The aim is the strain along [001] under uniaxial stress that brings the minimum direct gap of MgCdTe2 (I-42d) to 2.55 eV within 0.01 eV. The calculations use mBJ in VASP 6.6.1. Prior to these calculations, the structures were relaxed with PBEsol. Calculations are available only at 0, +1, +2 and +3 %.

At +2 %, the first calculation yields 2.58 eV.

Since the result exceeds the target and the direction of change is not yet known, a second run follows at 0 %, yielding 2.63 eV.

A straight line through the last two runs reaches the target at about +3.2 %. The nearest available setting, +3 %, gives 2.55 eV.

This result lies within the tolerance, which ends the search after three runs.